What volume per atom gives B (bcc) the wanted pressure

For B (bcc) I look for the volume per atom that brings the pressure to 14 GPa, give or take 2 GPa, using BLYP in VASP 6.6.1. Runs are possible at 5.934, 6.192, 6.451, 6.708, 6.966 and 7.224 Å³ only, so I have to work with those points.

At 6.708 Å³ the first run gives −6 GPa. The last result is too low, and a smaller volume means a higher pressure. I therefore chose 6.451 Å³ as the next setting. Result: 0 GPa. The linear estimate from the last two runs is about 5.85 Å³. Nearest setting available: 5.934 Å³. Result: 18 GPa. Since the target falls between 5.934 Å³ and 6.451 Å³, the next run is at 6.192 Å³, which gives 8 GPa. I end the search without a match. 14 GPa lies between the results for 5.934 Å³ and 6.192 Å³, which are neighbours, yet both miss by more than the tolerance. 5.934 Å³ comes nearest with 18 GPa. Interpolating linearly between them, I would expect 14 GPa at about 6.04 Å³.